A target volume per atom among crystals of space group C2/m

The aim is a crystal with a volume per atom of 28.216 Å³, within 0.700 Å³, chosen from 12 crystals of space group C2/m. Candidates are calculated one by one with PBE in VASP 6.6.1. What I have to start with is the mean atomic mass of each candidate, listed below.

\begin{tabular}{lr}
\hline
candidate & mean atomic mass (u) \\
\hline
Cd5PbTe6 & 128 \\
HfV3O8 & 38 \\
Hf3Ti2N5 & 70 \\
W3MoSi6Ge2 & 80 \\
Fe2Ni3Pt3 & 109 \\
Mg3Zn2O5 & 28 \\
TmScNiSi2 & 66 \\
Sc4Al3N7 & 26 \\
PdBi2 & 175 \\
Pb12TeSeS10 & 126 \\
Zr3GeO8 & 40 \\
Si5Ge & 36 \\
\hline
\end{tabular}

Among crystals of space group C2/m, a higher mean atomic mass has mostly gone with a larger volume per atom in earlier results, so I let that steer the search.

My first choice is Zr3GeO8, with a result of 12.232 Å³.

Since the value lies below the target, I choose a crystal with a higher mean atomic mass. This is Pb12TeSeS10 (126 u), which gives 27.988 Å³.

That is within the tolerance, so this is the crystal I was looking for.